On the strain along [001] under uniaxial stress at which GaAlSb2 (Cm) attains a set mean nearest-neighbour distance

The strain along [001] under uniaxial stress is to be found at which GaAlSb2 (Cm) has a mean nearest-neighbour distance of 2.6355 Å, within 0.0007 Å. Calculations are done with LDA in VASP. Runs can be performed at the following settings only: -1.6, -0.8, 0, +0.8 and +1.6 %.

At -0.8 %, the first result is 2.6260 Å. The value so far is too low. Since stretching a crystal usually moves its atoms apart, 0 % was run next. It gave 2.6299 Å.

A straight line through the last two runs reaches the target at about +1.15 %. The nearest available setting, +0.8 %, gives 2.6328 Å. A straight line through the two latest results meets the target at about +1.54 %. The setting +1.6 % is taken as nearest and gives 2.6351 Å. This result lies within the tolerance, so no further runs are needed. Total: four runs.